Calculations with MACE-MPA-0 in MACE serve to establish the pressure at which ZnCu (CsCl type) attains a lattice parameter a of 2.8906 Å, within 0.0050 Å. The available runs are restricted to the settings 0, 4, 8 and 12 GPa.

A first calculation at 0 GPa gives 2.9635 Å. The last value was too high. Because pressure usually shortens the lattice parameters, the search continued at 4 GPa, where the value is 2.9313 Å. A straight line through the last two runs reaches the target at about 9.1 GPa. The nearest available setting is 8 GPa, which gives 2.9040 Å. Since the last step did not go far enough, the setting is advanced to 12 GPa, which yields 2.8808 Å. The results for 8 GPa and 12 GPa enclose the target of 2.8906 Å, but both miss it by more than the tolerance, and no other setting lies between them. The best available result is 2.8808 Å, for 12 GPa. A linear estimate puts the target at about 10.3 GPa.